Which of 15 crystals of two elements has an effective hole mass of 1.417 mₑ within 0.050 mₑ? To answer this, the effective hole mass was calculated candidate by candidate using rVV10 in the unnamed plane-wave code. The band gap of each candidate, taken from earlier calculations, is listed below.

| candidate | structure | band gap (eV) |
|---|---|---|
| MoSe2 | P6_3/mmc | 0.79 |
| Tl2O | R-3m | 0.40 |
| CS2 | Pnma | 2.57 |
| CoBr2 | CdI2 type | 0.37 |
| MgO | rock salt | 4.46 |
| Te2C | Pa-3 | 1.04 |
| BiI | C2/m | 0.42 |
| Sn2S3 | Pnma | 0.50 |
| MoTe2 | P6_3/mmc | 0.68 |
| GeO | Cmce | 1.81 |
| SnS2 | CdI2 type | 0.99 |
| HgI2 | P4_2/nmc | 0.78 |
| PtS2 | CdI2 type | 0.32 |
| HfS2 | CdI2 type | 0.98 |
| CsF | rock salt | 5.12 |

Within crystals of two elements, earlier results link a larger band gap to a larger effective hole mass in most cases. The candidates were chosen on this basis.

For CS2, the first candidate, the calculated effective hole mass is 1.521 mₑ.

Too high. Moving to a smaller band gap, the next candidate is GeO (1.81 eV), which yields 1.393 mₑ.

This crystal meets the criterion, and the search stops here.